Searching crystals that contain sulfur for a target density

We are looking among 12 crystals that contain sulfur for one with a density of 7.0 g/cm³, give or take 0.2 g/cm³. Candidates are calculated one by one with PET-MAD-S 1.6 in UPET 0.3.1. The table gives the mean atomic mass of each candidate, which is known in advance.

```
candidate       structure  mean atomic mass (u)
MgCdS2                 Cm                    50
CdPb3Te2S2         P4/mmm                   132
Zn3CdSeS3            Amm2                    60
MgZn3HgS5             R3m                    58
ZnHg4S5               R3m                   103
Cd2SeS                 Cm                    84
Na2SrSiS4         P-42_1m                    36
BeS           zinc blende                    21
Mg4TeSe2S           I-42m                    52
Mg3CdTeSeS2          Pmm2                    57
In2Ni3S2             R-3m                    67
CdAg2SnSe2S2         Aem2                    84
```

Within crystals that contain sulfur, the density is mostly higher when the mean atomic mass is higher, based on earlier results. We lean on that here.

Our first run is on CdPb3Te2S2, which gives 7.4 g/cm³.

Since the value is too high, we try ZnHg4S5, which has a lower mean atomic mass of 103 u. Result: 6.9 g/cm³.

This is the crystal we were looking for, so the search stops after two runs.